We look for the biaxial strain in the (001) plane that gives LiBO2 (I-42d) a volume per atom of 7.21 Å³, to within 0.01 Å³. Each run is a PET-OMAD-S calculation in UPET. Only a limited set of settings is available. It consists of -0.75, 0, +0.75 and +1.5 %.

First try: 0 %. This gives 7.16 Å³.

Here the result is too low. It is known that stretching a crystal usually gives it more volume. Following this, we try +0.75 %. It yields 7.21 Å³. That is close enough to 7.21 Å³. The search stops after two runs.